# Adjusting the Fermi velocity of AlAg (C2/m) by biaxial strain in the (100) plane

At which biaxial strain in the (100) plane does AlAg (C2/m) have a Fermi velocity of 9.364 ×10⁵ m/s, within 0.020 ×10⁵ m/s? Calculations with PBE+D4 in CP2K provide the answer. The calculations can only be run at the following settings: -1, -0.5, 0, +0.5 and +1 %.

Our first run is at +1 %. It gives 9.607 ×10⁵ m/s.

Since the first run, made at the end of the range, gave a value that was too high, every setting that could lower it lies on the same side. We take 0 % next and find 9.364 ×10⁵ m/s.

Since this lies within the tolerance, no further runs are needed. In total the search took two runs.